**Candidate search for a specified mean nearest-neighbour distance among crystals of three elements**

Among 10 crystals of three elements, a crystal with a mean nearest-neighbour distance of 2.69 Å, within 0.03 Å, was sought. Candidates were calculated one after another using PBEsol in VASP. Values of mean atomic mass, available in advance for all candidates, are listed here.

| candidate | mean atomic mass (u) |
|---|---|
| Li2CuP (Cmcm) | 27 |
| Al4As3P (Pc) | 45 |
| WMoO5 (I4mm) | 51 |
| CsInS2 (I4/mcm) | 78 |
| SrZn2Ag2 (I4/mmm) | 87 |
| ErAgSn (half-Heusler) | 131 |
| Zr3SiO8 (Amm2) | 36 |
| Mg2SiO4 (spinel) | 20 |
| Hg3Se2S (Imm2) | 132 |
| Hf2NiIr (P4/mmm) | 152 |

For crystals of three elements, earlier results indicated that mean nearest-neighbour distance mostly rose with mean atomic mass, with a higher mean atomic mass giving a larger mean nearest-neighbour distance. Candidates were chosen accordingly.

The first candidate was Mg2SiO4, with a mean nearest-neighbour distance of 1.78 Å.

The result was below the target, so the next candidate had a higher mean atomic mass. This was ErAgSn (131 u), which gave 2.89 Å.

Being too high, the value called for a crystal with a lower mean atomic mass. CsInS2, at 78 u, was chosen and gave 2.74 Å.

The last two results, joined by a straight line, suggested a mean atomic mass of about 60 u. The next run was therefore for WMoO5, at 51 u, and gave 1.87 Å.

The search ended without a match. Based on the results so far and the rule that guided the search, the wanted crystal was expected to have a mean atomic mass between 51 u and 78 u, but none of the untried candidates fell in that range. The closest result was that of CsInS2, at 2.74 Å.